Using SevenNet 0.13.0 with SevenNet-l3i5, the search determines the biaxial strain in the (11-20) plane at which the volume per atom of YScAl2O6 (P-3m1) equals 11.397 Å³, within a tolerance of 0.010 Å³. The available settings are -0.8, 0, +0.8 and +1.6 %, and runs at any other setting are not possible.

Starting at 0 %, the workflow obtains 11.314 Å³. It is known that stretching a crystal usually gives it more volume. With the value so far too low, the workflow continues on the side this indicates and calculates +1.6 %, which yields 11.499 Å³. A straight line through the last two runs reaches the target at about +0.72 %. The nearest available setting is +0.8 %, which gives 11.404 Å³. This result lies within the tolerance around the target of 11.397 Å³, so the search stops here after three runs.